Density of CuPt (R-3m) as a function of biaxial strain in the (0001) plane

At which biaxial strain in the (0001) plane does CuPt (R-3m) attain a density of 15.60 g/cm³, to within 0.03 g/cm³? This was determined from PET-MAD-S 1.6 calculations performed with UPET. Calculations are available only at the following settings: -1, 0, +1 and +2 %.

We began at 0 %, which yields 15.79 g/cm³. It is known that stretching a crystal usually lowers its density. As the value so far was too high, the search moved to +2 %, where the result was 15.45 g/cm³.

A straight line through the last two runs reaches the target at about +1.1 %. The nearest available setting, +1 %, gives 15.61 g/cm³. The tolerance is thus satisfied, and the search terminates after three runs.